Task: set the biaxial strain in the (0001) plane so that the c-axis product of resistivity and mean free path of Ti (hcp) is 10.1 ×10⁻¹⁶ Ω m², within 0.1 ×10⁻¹⁶ Ω m². Method: AM05. Program: VASP. Only the settings -1.6, -0.8, 0, +0.8 and +1.6 % can be computed.

Run 1 is at 0 %. It gives 9.8 ×10⁻¹⁶ Ω m². The value is too low. One run does not show the direction. A second run at −0.8 % gives 9.5 ×10⁻¹⁶ Ω m². Drawing a straight line through the last two results points to about +0.80 %. The next run is at +0.8 %, the nearest possible. It gives 10.1 ×10⁻¹⁶ Ω m². This lies within the tolerance. The search is complete after three runs.